## Screening crystals that contain zirconium for a prescribed Debye temperature

We search 12 crystals that contain zirconium for a Debye temperature of 391.8 K within 10.0 K. The Debye temperature of each candidate is calculated separately with SevenNet-0 in SevenNet.

For each candidate, the mean nearest-neighbour distance has been calculated before. These values are summarised in the table that follows.

```
candidate,structure,mean nearest-neighbour distance (Å)
ZrTiC2,P4/mmm,2.27
ZrGeO4,P4/nbm,1.88
Ba2ZrRuO6,P4/mmm,2.22
Zr2NbCN2,P-3m1,2.29
Ba8ZrHfO12,R-3,2.38
Zr3Au4,R-3,2.81
Zr2Hf2TiAlN6,C2,2.15
ZrW2MoN4,P2/m,2.19
ZrHf2NbN4,P4/mmm,2.21
ZrHfTiNbSi4,Pm,2.55
Sc4ZrHfO10,Amm2,2.06
ZrHf5N6,C2/m,2.25
```

Earlier results for crystals that contain zirconium show that those with a larger mean nearest-neighbour distance mostly have a lower Debye temperature. This guides the choice among the candidates.

The search starts with ZrW2MoN4, which gives 476.4 K.

Too high a result calls for a larger mean nearest-neighbour distance. The candidate Zr2NbCN2, at 2.29 Å, gives 544.7 K.

The value for Zr2NbCN2 went the wrong way. This shows that the mean nearest-neighbour distance is not the only factor. Since the value is too high, ZrHfTiNbSi4 is taken next for its larger mean nearest-neighbour distance of 2.55 Å. The result is 395.8 K.

This crystal is the one that was sought. Its value matches the target of 391.8 K within the tolerance.